Finding a wanted lattice parameter a among crystals of space group Pmmm

Which of 12 crystals of space group Pmmm reaches a lattice parameter a of 3.16 Å, within 0.04 Å? vdW-DF-cx calculations in VASP test one candidate at a time. Each candidate's mean atomic mass is known beforehand and listed below.

| candidate | mean atomic mass (u) |
|---|---|
| Mn2Fe4CoNi | 56.4 |
| MnNiPtRu | 102.4 |
| MnFe2Co | 56.4 |
| Ta3NbC4 | 85.5 |
| MnFe2Ni | 56.3 |
| NiPtIrRu | 136.8 |
| MnFeCoNi | 57.1 |
| CoNiPtRu | 103.4 |
| Ta3VC4 | 80.2 |
| NiPtRhRu | 114.4 |
| Ti2SiGe | 49.1 |
| NiPdPtRu | 115.3 |

Since a higher mean atomic mass has mostly meant a larger lattice parameter a for crystals of space group Pmmm in earlier results, the next candidate is picked by its mean atomic mass. First candidate: Ta3VC4, with a lattice parameter a of 3.11 Å. To go up, the next choice is Ta3NbC4, whose mean atomic mass of 85.5 u is higher. It gives 3.16 Å. With 3.16 Å, Ta3NbC4 meets the target of 3.16 Å after two runs.